For HfTiCrN3 (P3m1), the biaxial strain in the (0001) plane is sought at which the maximum atomic spin moment comes to 2.495 μB, with a tolerance of 0.008 μB. Each run is a PBEsol calculation in CP2K. Before these calculations, all structures were relaxed with PBE. Calculations are available only at -2, -1, 0, +1 and +2 %.

The initial run is made at 0 % and gives 2.459 μB. This is too low, and a single run does not show which direction raises it, so a second run is made at +2 %. It gives 2.317 μB. Reversing the direction of the last step, the next run at -2 % gives 2.514 μB. Because the target lies between the values at -2 % and 0 %, the search continues at -1 %, where the result is 2.495 μB. This satisfies the tolerance around the target 2.495 μB, and the search concludes after four runs.

The table below lists all runs described above in the order in which they were carried out.

| strain (%) | max. spin moment of an atom (μB) |
|---|---|
| 0 | 2.459 |
| 2 | 2.317 |
| -2 | 2.514 |
| -1 | 2.495 |